### Which of the crystals that contain mercury has the effective electron mass I was after

I wanted to find, among 15 crystals that contain mercury, one with an effective electron mass of 0.18 mₑ give or take 0.01 mₑ. Each candidate was calculated in turn with GLLB-SC in GPAW 26.7.0. The structures were relaxed beforehand with r2SCAN, not with the method used for these values.

I collected the band gap of the candidates from earlier calculations in this table:

```
candidate             band gap (eV)
CaZnHgS3 (P3m1)                1.82
Zn3HgSe4 (P3m1)                0.85
MgCdHgTe3 (Imm2)               1.30
Zn2Hg2SeS3 (P3m1)              0.95
HgPb5S6 (P-6m2)                0.65
ZnHgS2 (R3m)                   1.23
Mg2Cd3Hg3Te8 (P222)            1.11
Zn2CdHg2PbS6 (P1)              1.53
MgCd3HgSe5 (Cm)                1.35
Cd5HgS6 (P3m1)                 1.65
ZnCd2HgS4 (Pm)                 1.78
BeHgS2 (R3m)                   1.85
Mg3HgSe2S2 (Cm)                2.57
MgZnCdHgTe4 (Aem2)             1.39
Zn2CdHg3Se3S3 (P31m)           0.81
```

Earlier results for crystals that contain mercury suggest that the effective electron mass is mostly larger when the band gap is larger. That guided my choice.

First I calculated Zn2Hg2SeS3 and got 0.09 mₑ.

The value is too low, so MgCdHgTe3 is tried next for its larger band gap of 1.30 eV. It gives 0.10 mₑ.

That is too low. The next candidate has a larger band gap. It is Cd5HgS6, at 1.65 eV, and it gives 0.15 mₑ.

The straight line through the last two points hits the target around a band gap of 1.86 eV. BeHgS2 is closest among the rest, with 1.85 eV, and gives 0.19 mₑ.

This crystal is the one I was searching for.